For NaIO4 (I4_1/a), the electron affinity depends on the thickness of a film with (001) faces. This search finds the thickness of a film with (001) faces that gives an electron affinity of 5.87 eV, within 0.02 eV. The calculations are done with r2SCAN in VASP. Only the settings 5.9, 8.8, 11.7 and 14.7 Å are available for runs.

A first calculation is made at 5.9 Å. It returns 5.53 eV. The first run used the setting at one end of the range, and its value is too low. Only settings on one side of it remain. The next run uses 11.7 Å. It gives 5.87 eV. The target of 5.87 eV is reached within the tolerance. The search stops after two runs.